### Selecting among crystals of space group Cm by bulk modulus

To find which of 10 crystals of space group Cm reaches a bulk modulus of 100.5 GPa within 4.0 GPa, the candidates are calculated one after another with the unnamed code at the PBEsol level.

For each of the candidates, the mean nearest-neighbour distance has already been calculated in earlier work, and these values are collected in the table below.

| candidate | mean nearest-neighbour distance (Å) |
|---|---|
| Al2In4P3N3 | 2.172 |
| Sc3Ga2InN6 | 2.171 |
| AlGa3Sb3As | 2.553 |
| Si3Ge2Sn | 2.413 |
| Li2MgSiSe3S | 2.300 |
| Al2Ga2Sb3As | 2.554 |
| AlGa2In3As3P3 | 2.468 |
| GaInN2 | 1.999 |
| Zr3HfSi8 | 2.560 |
| CdAg2SnTe3S | 2.587 |

Since earlier results for crystals of space group Cm show that those with a larger mean nearest-neighbour distance mostly have a lower bulk modulus, the mean nearest-neighbour distance of each candidate offered a guide to where its bulk modulus would lie.

The search starts with Al2Ga2Sb3As, for which the calculation gives 56.6 GPa. As the result falls short of the target, the search turns to a crystal with a smaller mean nearest-neighbour distance, namely Si3Ge2Sn (2.413 Å), and obtains 73.8 GPa. A straight line through the last two points indicates a mean nearest-neighbour distance of about 2.194 Å, and Al2In4P3N3, whose mean nearest-neighbour distance of 2.172 Å is the nearest among the rest, returns 101.6 GPa. The crystal thus satisfies the requirement, and the search concluded after three runs.